# Finding the share of In replaced by Al that gives GaIn3N4 (Pm) a set volume per atom

The volume per atom of GaIn3N4 (Pm) depends on the share of In replaced by Al. We look for the setting that gives 10.79 Å³, within 0.20 Å³. Each run uses PET-MAD-S 1.6 in UPET 0.3.1. Our data set gives results at 0, 33.3, 66.7 and 100 % only.

The search starts at 33.3 %, with a result of 13.15 Å³.
The value is too high. One run does not show which way to go, so we try 100 %. It gives 10.66 Å³.
That is close enough to 10.79 Å³, and we stop here after two runs.
Between the runs, exactly 10.79 Å³ lies at about 96.5 %.